The lattice parameter b of Ti8CN3 (C222) should reach 8.7114 Å, within 0.0200 Å. The pressure needed for this is found by PET-OMAD-S calculations in UPET. Only the settings 0, 4, 8 and 12 GPa are accessible to the calculations.

The first run, at 0 GPa, gives 8.8328 Å.

The current value is too high, and pressure usually shortens the lattice parameters. The search therefore moves to 4 GPa, which yields 8.7182 Å. With the target of 8.7114 Å met within tolerance, no further run is needed. The search took two runs.